Task: find the pressure that gave BiVO4 (I4_1/amd) a lattice parameter c of 6.319 Å, to within 0.005 Å. The calculations were done with PET-OMAD-S in UPET. Runs could be carried out only at 0, 3, 6, 9 and 12 GPa, so the search was restricted to these settings.

The search started with a run at 0 GPa, which gave 6.402 Å. At this stage the value was too high. It is known that pressure usually shortens the lattice parameters. The search therefore continued with 6 GPa, and the result was 6.346 Å. Treating the last two results as lying on a straight line gave an estimate of about 8.9 GPa, so the next run was made at 9 GPa, yielding 6.319 Å. The value was within the tolerance of the target, which ended the search.